We search 12 crystals that contain zinc for a mean nearest-neighbour distance of 2.531 Å, within 0.020 Å, calculating one candidate at a time with SevenNet-0 in SevenNet 0.13.0.

The mean atomic mass of each candidate is already known and is listed below.

| candidate | mean atomic mass (u) |
|---|---|
| ZnIn2SnO6 (P-6m2) | 50.97 |
| MgZn5Cd2Se8 (P3m1) | 75.49 |
| Sc4ZnCdO8 (F-43m) | 34.69 |
| ZnAlGaO4 (Imma) | 32.30 |
| Ba2Ca2Zn3HgO8 (P4/mmm) | 54.97 |
| Sc2ZnSe4 (spinel) | 67.31 |
| ZnCrGaFe (P4mm) | 60.74 |
| Zn5Se2S3 (Cm) | 58.10 |
| CaZn5O6 (R3) | 38.58 |
| Zn4S3O (P-43m) | 46.71 |
| ZnCd3Se4 (Cm) | 89.81 |
| ScZn2Ge (P4/mmm) | 62.09 |

Since earlier results for crystals that contain zinc mostly pair a higher mean atomic mass with a larger mean nearest-neighbour distance, the candidates are chosen accordingly. A first calculation for Zn5Se2S3 gives 2.386 Å. Below the target, the search moves to a higher mean atomic mass and takes Sc2ZnSe4 (67.31 u). This gives 2.563 Å. A straight line through the last two results puts the target at a mean atomic mass of about 65.64 u. Of the remaining candidates, ScZn2Ge comes nearest (62.09 u) and gives 2.811 Å. Against the rule of thumb, the value for ScZn2Ge departs from the target. The mean atomic mass is therefore only a partial guide, and the search continues. Being above the target, this calls for a lower mean atomic mass. ZnCrGaFe, at 60.74 u, gives 2.527 Å. This crystal satisfies the tolerance and is the one looked for, and the search concludes after four runs.